# A target refractive index at 193 nm among crystals of four elements

Target: a refractive index at 193 nm of 2.656, within 0.050. Candidates: 10 crystals of four elements. Each is calculated in turn with r2SCAN, using VASP. Known band gaps of the candidates, from earlier calculations:

```
candidate,band gap (eV)
MgAg2GeSe4 (I-4),1.0
Ba2ZrHfO6 (P4/mmm),3.8
ZnBeSi2As4 (I-42m),0.8
CaMg2BiN (P4/mmm),0.0
ScAg2BiS4 (P2/m),1.1
CuSiAsS (R3m),0.4
SrCaZr2O6 (P4/mmm),3.9
ZrGe2SnO6 (P4/mmm),1.7
CdHgSn2Se2 (Pccm),0.0
Zn3Hg2TeS4 (R3m),0.0
```

The choice uses a trend from earlier results for crystals of four elements: where the band gap is larger, the refractive index at 193 nm is mostly higher.

Starting with ZnBeSi2As4, the calculation gives 1.610. The value falls short of the target, so the choice moves to a larger band gap. Ba2ZrHfO6 (3.8 eV) gives 2.635. This is the crystal sought, and the search stops here after two runs.